## Screening crystals of space group C2/m for a target longitudinal speed of sound

Using MACE-MPA-0 in MACE, we calculate the longitudinal speed of sound of 9 crystals of space group C2/m one by one until we find a longitudinal speed of sound of 4.8 km/s within 0.2 km/s.

The following table gives the known mean atomic mass of each candidate.

```
candidate   mean atomic mass (u)
Ba2Sn3O8                   58.37
Zr2Hf3TiN6                 70.82
Sn3Pb4Te7                 148.44
Li2TaBiN4                  57.48
Ca2TaBiO6                  56.61
Co3Pd2Si10                 44.70
TiPtSn2Se8                 92.68
Sc3AlN4                    27.23
LiGaSiO4                   24.11
```

What we know from crystals of space group C2/m is that a higher mean atomic mass tends to come with a lower longitudinal speed of sound. The choice of candidates follows from this.

The first calculation, for TiPtSn2Se8, gives 2.8 km/s. The result is below target, so Li2TaBiN4, with a lower mean atomic mass of 57.48 u, is next. It gives 4.7 km/s. This crystal matches the target of 4.8 km/s, and the search ends after two runs.